MnFe2CoNi8 (C2/m) and strain along [100] under uniaxial stress: a step-by-step search for a wanted volume per atom

Here we search for the strain along [100] under uniaxial stress that brings the volume per atom of MnFe2CoNi8 (C2/m) to 11.31 Å³, to within 0.01 Å³. Each trial is a calculation with MEAM in LAMMPS. Only -1, 0, +1 and +2 % are available as settings for the runs, and any answer must be chosen from among them.

The first run is made at 0 % and gives a value of 11.26 Å³. Since the result so far is too low and since stretching a crystal usually gives it more volume, the sensible next step is +1 %. Running it gives 11.31 Å³. This is close enough to 11.31 Å³ to count as a match, so no further runs are needed. In total we made two runs.